Goal: find the pressure at which the lattice parameter a of YS (rock salt) equals 5.3591 Å to within 0.0050 Å. Method: PET-OMAD-S calculations in UPET 0.3.1. Runs can be done at 0, 1.5, 3, 4.5 and 6 GPa, and at no other setting.

We start at 0 GPa. The result is 5.4576 Å.

The next run uses 3 GPa and gives 5.4048 Å. This choice follows from two facts: the value so far is too high, and pressure usually shortens the lattice parameters.

The linear estimate from the last two runs is about 5.6 GPa. At 6 GPa, the nearest available setting, the result is 5.3582 Å.

No further runs are needed, because this value is within the tolerance. In total, the search took three runs.

The table below lists all runs described above, in the order in which they were made.

| pressure (GPa) | a (Å) |
|---|---|
| 0 | 5.4576 |
| 3 | 5.4048 |
| 6 | 5.3582 |